### Determination of the shear strain between [11-20] and [1-100] that yields a target longitudinal speed of sound in B2PN (P3m1)

The question addressed here is at which shear strain between [11-20] and [1-100] the longitudinal speed of sound of B2PN (P3m1) reaches 12.22 km/s, within 0.02 km/s. It is answered by PBEsol calculations in Quantum ESPRESSO. Runs can be performed at 0, +1.8, +3.6 and +5.4 % and at no other settings.

The first run, at 0 %, gives 12.29 km/s. The search began at an extreme of the available settings. The value obtained there was too high, which leaves only settings on one side. Of these, +3.6 % is taken next and gives 12.11 km/s. A straight line through the last two runs reaches the target at about +1.4 %. The nearest available setting, +1.8 %, gives 12.22 km/s. With this result inside the tolerance, the search ends.